At which biaxial strain in the (010) plane the density of ZnPdO2 (Pmna) comes to 6.754 g/cm³, within 0.005 g/cm³, is settled here by calculations with PBE in SIESTA 5.4.2. Only the settings -2, -1, 0, +1 and +2 % were available for the runs.

First, 0 % is tried, giving 6.725 g/cm³. It is known that stretching a crystal usually lowers its density. With the present value too low, the next run therefore uses -2 %, which yields 6.781 g/cm³. A straight line through the last two runs reaches the target at about -1.0 %. The nearest available setting is -1 %, and it gives 6.752 g/cm³. The tolerance is satisfied at this point, which concludes the search.